We want to find the pressure that brings the maximum zone-centre phonon frequency without LO shift of CsBr (CsCl type) to 85.51 cm⁻¹, give or take 2.00 cm⁻¹, using r2SCAN in VASP 6.6.1. Runs can be done at 0, 1.5, 3 and 6 GPa, but not at any setting in between or beyond.

Our starting point is 0 GPa, which gives 70.66 cm⁻¹.

Starting at one end of the range gave a value below what we want. From here the search can only go one way, so we try 3 GPa. The result is 99.10 cm⁻¹.

A linear estimate from the last two runs points to about 1.6 GPa. We use 1.5 GPa, the nearest setting we can run, and obtain 86.66 cm⁻¹.

That meets the target of 85.51 cm⁻¹. The search is complete after three runs.

For reference, here are all the runs in the order they were carried out.

\begin{tabular}{lr}
\hline
pressure (GPa) & max. phonon at Γ, no LO shift (cm⁻¹) \\
\hline
0 & 70.66 \\
3 & 99.10 \\
1.5 & 86.66 \\
\hline
\end{tabular}